Here's a search through 10 crystals with the zinc-blende structure for a minimum direct gap of 2.556 eV (tolerance 0.200 eV). Each minimum direct gap is an SCAN calculation in VASP, done one candidate at a time. These are the formation energy values from earlier calculations, one per candidate:

```
candidate  formation energy (eV/atom)
InI                             -0.44
AlAs                            -0.60
MgSe                            -1.44
SiC                             -0.34
CdSe                            -0.69
SiGe                             0.03
AlSb                            -0.21
AlN                             -1.69
AlP                             -0.75
MnN                             -0.28
```

Earlier results for crystals with the zinc-blende structure show that a higher formation energy mostly goes with a smaller minimum direct gap, so that's a useful guide for picking the next candidate.

I started with MnN, which gives 0.586 eV. That's too low, so next is a crystal with a lower formation energy: AlP, at -0.75 eV/atom. It gives 3.936 eV. Drawing a straight line through the previous two points, the target should be near a formation energy of -0.56 eV/atom. The nearest remaining candidate is AlAs, at -0.60 eV/atom, which gives 2.538 eV. It's within the tolerance, so this is the one. Total: three runs.